Which share of Se replaced by S gives Zn2Hg4Te3Se3 (Pm) a lattice parameter b of 4.209 Å, to within 0.005 Å? We find out by calculating with Stillinger-Weber in LAMMPS. The runs are limited to 0, 33.3, 66.7 and 100 %, and nothing in between.

Running first at 0 %, we get 4.316 Å. Starting at an end of the range, we get a value that is too high. That leaves one direction to search in. 33.3 % comes next and gives 4.285 Å. The value moves toward the target without reaching it. We step further to 100 % and get 4.207 Å. That is within the tolerance, so we stop here after three runs. If we interpolate between the runs, we hit exactly 4.209 Å at about 98.3 %.